**Which of the films that contain silicon has the wanted density of states near the Fermi level?**

The goal here is to find, among 11 films that contain silicon, a crystal with a density of states near the Fermi level of 0.34 states/eV per atom, within 0.02 states/eV per atom. Each candidate is calculated separately with r2SCAN in the unnamed plane-wave code. We start from the mean nearest-neighbour distance of each candidate, which earlier calculations have already provided:

| candidate | crystal structure | film | mean nearest-neighbour distance (Å) |
|---|---|---|---|
| CoNi2IrSi6Ge2(11-20) | – | 8 Å, Ir at the surface | 2.339 |
| MoSiC2(11-20) | P3m1 | 9.3 Å | 1.892 |
| Ni3Si(311) | Cu3Au type | 7.3 Å | 2.322 |
| IrRuSi2(110) | P4/mmm | 19.0 Å | 2.479 |
| VNi4Si2Ge(100) | – | 9 Å, V at the surface | 2.316 |
| ZrTiSi2Ge2(110) | F222 | 11.0 Å | 2.585 |
| Th2SiGe(010) | Pmc2_1 | 11.7 Å | 2.870 |
| TaW2Si6(100) | C2/m | 11.9 Å | 2.562 |
| Si2C(001) | Fd-3m | 10.1 Å | 1.982 |
| TiPdSi2(010) | Pmc2_1 | 9.5 Å | 2.419 |
| ThSi2(110) | I4_1/amd | 7.2 Å | 2.616 |

Earlier results for films that contain silicon show that those with a larger mean nearest-neighbour distance mostly have a higher density of states near the Fermi level. We use this to guide the choice of the next candidate.

The search starts with Ni3Si(311), which gives 0.89 states/eV per atom. Too high. The next choice is MoSiC2(11-20), with a smaller mean nearest-neighbour distance of 1.892 Å, and it yields 0.34 states/eV per atom. That is close enough to 0.34 states/eV per atom, and the search among the crystals is complete.